**Pressure as a handle on the volume per atom of Ni2Ir2SiGe3 (Pm)**

Using PBEsol in VASP, we vary the pressure for Ni2Ir2SiGe3 (Pm) until its volume per atom comes to 12.949 Å³, within 0.050 Å³. Keep in mind that runs can be done only at 0, 4, 8, 12 and 16 GPa.

At 0 GPa, the first result is 13.969 Å³. The current result is too high. We know that pressure lowers the volume per atom, so we move to 8 GPa, and the value there is 13.400 Å³. A straight line through the two latest results hits the target at about 14.3 GPa. The closest setting is 16 GPa, with a result of 12.951 Å³. This result is close enough to 12.949 Å³, so we stop here.

The table below lists every run described above, in the order in which it was made.

```
pressure (GPa)	volume per atom (Å³)
0	13.969
8	13.400
16	12.951
```